### Locating a target volume per atom within a set of crystals of space group Cmmm

Among 13 crystals of space group Cmmm, we searched for one with a volume per atom of 15.88 Å³, within 0.20 Å³, calculating one candidate at a time with the unnamed plane-wave code at the r2SCAN level.

The following table lists the mean atomic mass, already known, for each of the candidates.

```
candidate   mean atomic mass (u)
Hf3CN2                        96
TiNbO4                        34
ZrHfNb2N4                     64
W3Mo                         162
Al4Ni3Ag                      49
HfW2N                        140
WMoSi2Ge2                     80
Ba2SrHf3O9                    69
Zr2SiGeO8                     34
W2TeO9                        53
Hg2SnPbS4                    107
Nb2O5                         38
CuBiF4                        58
```

Since earlier results for crystals of space group Cmmm show that a higher mean atomic mass mostly goes with a larger volume per atom, the candidates are chosen with this in mind.

Calculated first, Zr2SiGeO8 has a volume per atom of 10.69 Å³. With the result below the target, we turned to Hf3CN2, whose mean atomic mass of 96 u is higher, and found 11.88 Å³. Since the result falls short of the target, we moved to a higher mean atomic mass and calculated W3Mo (162 u), obtaining 15.85 Å³. With this result, the search has found the crystal it was looking for, after three runs.